The question is at which biaxial strain in the (001) plane the strain normal to the plane of BaFeO3 (cubic perovskite) reaches 0.495 %, within 0.070 %. We answer it with PBE calculations in SIESTA. Any run has to use one of -1, -0.5, +0.5 and +1 %. Settings in between are not available.

The first run, at −1 %, gives 0.888 %. So far the result is too high. The physics helps here: a crystal that is stretched in a plane usually gets thinner across it. Following that, we run +0.5 % and obtain −0.276 %. Drawing a line through the last two points puts the target near −0.49 %. We take −0.5 %, the closest option, and get 0.460 %. The result matches 0.495 % within the tolerance, which ends the search after three runs.

The table below lists every run described above, in the order they were made.

| strain (%) | normal strain (%) |
|---|---|
| −1 | 0.888 |
| 0.5 | −0.276 |
| −0.5 | 0.460 |